Out of 11 crystals that contain cobalt, one is sought whose formation energy equals −0.41 eV/atom within 0.02 eV/atom. The formation energy is computed candidate by candidate with PET-OMat-S in UPET. The starting point is the mean nearest-neighbour distance of each candidate, taken from earlier calculations. The table lists them.

```
candidate	mean nearest-neighbour distance (Å)
Co3Cu5Ru2 (P-6m2)	2.54
MnCrCoRh (P4/nmm)	2.54
CoIrRu (I4mm)	2.59
CoPtRuSi6 (P3m1)	2.37
AlFeCo2 (Cmcm)	2.45
CoGe (P2_13)	2.38
CoNi3 (Cmmm)	2.47
LiFe3Co3Si2Ge2 (R3m)	2.38
TaNbCo4 (F-43m)	2.51
GaFe2Co3 (P4/mmm)	2.46
GdMgCo4 (F-43m)	2.62
```

In crystals that contain cobalt, the formation energy has mostly increased with the mean nearest-neighbour distance in earlier results. The search relies on this tendency when choosing candidates. The search starts with LiFe3Co3Si2Ge2, which gives −0.27 eV/atom. Since the result is too high, a candidate with a smaller mean nearest-neighbour distance is chosen. CoPtRuSi6 has a mean nearest-neighbour distance of 2.37 Å and gives −0.40 eV/atom. This is the crystal that was looked for. No further candidate needs to be examined.